## Screening crystals of space group Pm-3m for a target shear modulus

We search 10 crystals of space group Pm-3m for a shear modulus of 143.33 GPa, within 4.00 GPa. One candidate is calculated at a time, with PET-MAD-S 1.6 in UPET. Below is the mean nearest-neighbour distance for each candidate. These values come from earlier calculations.

```
candidate  mean nearest-neighbour distance (Å)
La3PbC                                  2.8168
Y3CdN                                   2.6027
Y3PbC                                   2.6597
LiAlAg2                                 2.7241
Mg3CdO4                                 2.1943
LaB6                                    1.8832
Ti3InN4                                 2.1800
TlAuPd2                                 2.8251
Ta3MoC4                                 2.2176
Sc3PbC                                  2.4620
```

Among crystals of space group Pm-3m, a larger mean nearest-neighbour distance mostly goes with a lower shear modulus. Earlier results show this, and the search uses it.

1. We start with La3PbC. It gives 39.70 GPa.
2. Too low. We pick a candidate with a smaller mean nearest-neighbour distance, Ti3InN4 (2.1800 Å). The result is 142.24 GPa.

This crystal meets the target of 143.33 GPa. The search ends here.